### Finding the biaxial strain in the (100) plane that gives Ba2TiSnO6 (P4/mmm) a set mean nearest-neighbour distance

For Ba2TiSnO6 (P4/mmm), we search for the biaxial strain in the (100) plane that brings the mean nearest-neighbour distance to 2.1591 Å. A result within 0.0020 Å counts as a match. The method is PBE, and the program is VASP 6.6.1. The runs are limited to -2.4, -1.6, -0.8 and 0 %.

The first result, at 0 %, is 2.1924 Å.

It is known that stretching a crystal usually moves its atoms apart. The current value is too high, so the next setting was -0.8 %. This run gave 2.1814 Å.

We draw a straight line through the last two results. It meets the target at about -2.42 %. So we run at -2.4 %, the closest available setting, and get 2.1593 Å.

So the target of 2.1591 Å is met within the tolerance. It took three runs.